The question was at which pressure the minimum direct gap of Cs2TeCl6 (Fm-3m) reaches 2.639 eV, to within 0.010 eV. I've tried to answer it with WC calculations in FLEUR. These calculations start from structures relaxed earlier with PBEsol. The calculations can only be run at 0, 1, 2 and 3 GPa.

To begin with I did a run at 3 GPa and got 2.587 eV.

The first run used a setting at one end of the range, and its result was too low. That leaves only the settings on one side, so I tried 2 GPa next, which gave 2.640 eV.

So 2 GPa does the job, giving 2.640 eV against the target of 2.639 eV, and it took two runs.